The goal is a longitudinal speed of sound of 5.405 km/s, within 0.090 km/s, among 11 crystals of space group P4mm. Each candidate is calculated in turn, using PBEsol in VASP 6.6.1. Below, each candidate is listed with its mean nearest-neighbour distance from earlier calculations.

```
candidate	mean nearest-neighbour distance (Å)
TiTaAlRu	2.687
ReMoO6	1.838
Zr2Ti2CuAg	2.770
MnCr3AlGa	2.418
YScIn2N4	2.260
TiTaCuRu	2.627
TiAlIrRu	2.599
HfTiPb2O6	2.044
NbAlRhRu	2.603
W2Si3Ge	2.597
TiTaRe2	2.698
```

The choice is guided by earlier results for crystals of space group P4mm: where the mean nearest-neighbour distance is larger, the longitudinal speed of sound is mostly lower.

1. Starting from NbAlRhRu, the calculated longitudinal speed of sound is 6.139 km/s.
2. Above target, so we choose a larger mean nearest-neighbour distance. Zr2Ti2CuAg (2.770 Å) gives 5.019 km/s.
3. A straight line through the last two results puts the target at a mean nearest-neighbour distance of about 2.712 Å. Of the candidates left, TiTaRe2 comes nearest with 2.698 Å, and it gives 5.046 km/s.
4. With the result too low, we turn to TiTaCuRu, which has a smaller mean nearest-neighbour distance (2.627 Å). Result: 5.237 km/s.

Of all the crystals tried in four runs, TiTaCuRu came closest, at 5.237 km/s. The results and the rule guiding the search point to a mean nearest-neighbour distance between 2.603 Å and 2.627 Å for the wanted crystal, yet no untried candidate lies in that window, so the search stops without a match.